The strain along [001] under uniaxial stress is sought at which SiGe3 (C2/m) has a volume per atom of 21.922 Å³, to within 0.020 Å³. The volume per atom is calculated with Tersoff using LAMMPS. Calculations are available only at the following settings: 0, +1, +2 and +3 %.

At +3 %, the first run yields 22.331 Å³. It is known that stretching a crystal usually gives it more volume. As the value was too high, the search moved to +2 %, and the result was 22.196 Å³. The linear estimate from the last two runs is about 0.0 %. The run is made at 0 %, the nearest available setting, and gives 21.933 Å³. This lies within the tolerance of the target value, and the search ends here.